The volume per atom of CdAg2SiSe2S2 (C2) is to be brought to 23.76 Å³ (tolerance 0.01 Å³) by varying the strain along [010] under uniaxial stress. Each run uses r2SCAN in VASP 6.6.1. Settings that can be run are limited to -1.6, -0.8, 0, +0.8 and +1.6 %.

Run 1, at 0 %, gives 23.83 Å³. Value too high at this point. Because stretching a crystal usually gives it more volume, the correction points toward -1.6 %. Run at -1.6 %: 23.76 Å³. The target was 23.76 Å³, and this result is within tolerance. Done.